# Screening crystals of space group C2 for a target density

Aim: among 10 crystals of space group C2, find one with a density of 5.125 g/cm³, within 0.200 g/cm³. Candidates are calculated one by one with PBEsol in Quantum ESPRESSO. The mean atomic mass is already known for each candidate:

```
candidate      mean atomic mass (u)
BiSbTe2Se                     133.0
BPS2O2                         23.0
ZrTi2NbSi6Ge2                  49.5
Mg4Hg2Te4SeS                   93.3
Mg3ZnGe4O12                    31.0
Al2BBiO6                       37.0
TiSi3O8                        21.7
In5AgTe8                      121.6
ZrTiSi2Ge2                     56.8
HfTiSi2Ge2                     71.3
```

The choice of candidate relies on earlier results for crystals of space group C2, in which a higher mean atomic mass mostly came with a higher density.

First run on In5AgTe8: 5.938 g/cm³.

Since the value is above the target, Mg4Hg2Te4SeS follows, with its lower mean atomic mass of 93.3 u. It gives 5.040 g/cm³.

With 5.040 g/cm³, Mg4Hg2Te4SeS meets the target. Runs made: two runs.